**A search among crystals that contain selenium for a chosen maximum zone-centre phonon frequency without LO shift**

I sought, among 10 crystals that contain selenium, a crystal with a maximum zone-centre phonon frequency without LO shift of 329.62 cm⁻¹ within 7.00 cm⁻¹. The maximum zone-centre phonon frequency without LO shift was computed with PBEsol in GPAW 26.7.0, one candidate at a time.

For each candidate the mean atomic mass is already known. It is listed in the following table.

| candidate | mean atomic mass (u) |
|---|---|
| Be2SeS (I-42d) | 32 |
| Cd2SeS (P6_3mc) | 84 |
| GaInSe2 (P4/mmm) | 86 |
| ZnPbTeSe (R3m) | 120 |
| Ga2Cu2Se3S (C2) | 67 |
| SnPbSe2 (R-3m) | 121 |
| Ge3Se2S (P-3m1) | 68 |
| Zn2Cd2Te3Se (P3m1) | 102 |
| Cd2TeSe (P-4m2) | 108 |
| HgGeSe2 (Pmn2_1) | 108 |

Earlier results for crystals that contain selenium show that those with a higher mean atomic mass mostly have a lower maximum zone-centre phonon frequency without LO shift. I use this to guide the choice of the next candidate. The first candidate is GaInSe2, with a maximum zone-centre phonon frequency without LO shift of 157.36 cm⁻¹. This is too low, so I turned to a crystal with a lower mean atomic mass: Ga2Cu2Se3S, whose mean atomic mass is 67 u. It gives 331.61 cm⁻¹. I stop here, since this crystal meets the target of 329.62 cm⁻¹.